## Matching a chosen transverse speed of sound within a set of crystals that contain carbon

We want to find, among 14 crystals that contain carbon, one with a transverse speed of sound of 6.69 km/s give or take 0.10 km/s. Each candidate is calculated in turn using UPET with PET-MAD-S 1.6. Each candidate's mean atomic mass is available from the outset and is listed below.

```
candidate	structure	mean atomic mass (u)
Ta2GeC	R-3m	111.6
ScC	rock salt	28.5
Si4GeC5	I-4m2	24.5
Zr3Ti3C2N4	Cm	41.4
Si9GePb2C12	P3m1	36.8
TiVC2	P4/mmm	30.7
TaNbRuC	P-6m2	96.7
Zr4Hf2CN5	C2/m	67.0
ZrTa4W3C8	R3m	91.4
Ta3Nb3CN2	P3	95.7
Nb2VCN2	P3m1	46.1
Si5GeSnC5	Cm	32.7
YTaC2	R-3m	73.5
TaNbC2	Pm	74.5
```

For crystals that contain carbon, earlier calculations suggest that as mean atomic mass rises, transverse speed of sound tends to fall. The choice of the next candidate follows this trend.

1. For Zr4Hf2CN5, the first candidate, we get 3.94 km/s.
2. That is too low, so we move to a crystal with a lower mean atomic mass: ScC, at 28.5 u. It gives 4.53 km/s.
3. Too low, so we pick a candidate with a lower mean atomic mass. Si4GeC5 has 24.5 u and gives 6.69 km/s.

So Si4GeC5 is the crystal we were looking for, with a value of 6.69 km/s, found in three runs.